Using LDA in VASP, I looked for the volume per atom that brings the pressure of Ir (Pm-3m) to -9.3 GPa, to within 5.0 GPa. Keep in mind that we can run it at 9.68, 10.97, 12.261, 15.438, 15.51, 16.133, 16.803 and 18.096 Å³, and at no other setting.

Starting at 12.261 Å³, the result was 156.4 GPa. The value so far is too high. Since a smaller volume means a higher pressure, the next setting belongs on the side that corrects this, so I tried 16.803 Å³, which gives -11.3 GPa.

This result is close enough to -9.3 GPa, so no further runs are needed. The search took two runs in total. Interpolating between the runs, exactly -9.3 GPa would be reached at about 16.7488 Å³.